For GeSn (zinc blende), the mean nearest-neighbour distance should come to 2.659 Å, within 0.002 Å. Calculations with PET-OMAD-S in UPET determine the biaxial strain in the (001) plane needed. Calculations are available only at the following settings: -3, -1.5, 0, +1.5 and +3 %.

Starting at 0 %, the run gives 2.646 Å. So far the result is too low. It is known that stretching a crystal usually moves its atoms apart. The search therefore continues with +1.5 % and obtains 2.659 Å. Here the result meets the tolerance, and the search ends.